### Finding the biaxial strain in the (110) plane that gives Al4Co3Rh (Im-3m) the wanted volume per atom

At what biaxial strain in the (110) plane does the volume per atom of Al4Co3Rh (Im-3m) come to 11.578 Å³, within 0.020 Å³? This is settled by calculations with UPET 0.3.1 using PET-OMAD-S. In practice this question can only be addressed at -2.25, -1.5, -0.75 and 0 %, since these are the only settings at which runs are possible.

Starting at 0 %, one obtains 11.778 Å³. The result so far was too high, and since stretching a crystal usually gives it more volume, the next run used −1.5 %, which gave 11.531 Å³. Because the target falls between what was found at −1.5 % and at 0 %, the search continues at −0.75 %, between the two, and obtains 11.655 Å³. No available setting satisfies the target of 11.578 Å³. The results for the adjacent settings −1.5 % and −0.75 % lie on either side of it without coming within the tolerance, and the nearer of them, −1.5 %, gives 11.531 Å³. Interpolating linearly between the two suggests that the target would be reached at about −1.22 %.